At which biaxial strain in the (11-20) plane does the volume per atom of TiB2 (P6/mmm) come to 8.720 Å³, within 0.020 Å³? Calculations with RPBE in ABINIT are used to answer this. Results can be obtained for -3, -2, -1 and 0 %, and for no setting in between or beyond.

The initial run is at -3 %. It gives 8.280 Å³.

So far the result is too low. It is known that stretching a crystal usually gives it more volume. This points to -2 % as the next setting, and it gives 8.428 Å³.

The linear estimate from the last two runs is about 0.0 %. The closest setting that can be run is 0 %, and it gives 8.730 Å³.

With this result the target of 8.720 Å³ is met within the tolerance, after three runs in total.

The following table gives every run described above, in chronological order.

```
strain (%)  volume per atom (Å³)
-3                         8.280
-2                         8.428
0                          8.730
```